### Strain along [11-20] under uniaxial stress as a control parameter for the density of NbN (WC type)

The aim here is to find the strain along [11-20] under uniaxial stress at which the density of NbN (WC type) equals 8.267 g/cm³ to within 0.009 g/cm³. The calculations use r2SCAN as implemented in the unnamed plane-wave code. Calculations are available only at -2, -1, 0, +1 and +2 %.

The search starts at 0 %, where the result is 8.173 g/cm³. It is known that stretching a crystal usually lowers its density. Given a result that is too low, the search continued with -2 %, which gave 8.268 g/cm³.

This meets the target 8.267 g/cm³ within the tolerance, and no further run is needed. The runs, interpolated, suggest that exactly 8.267 g/cm³ corresponds to about -1.98 %.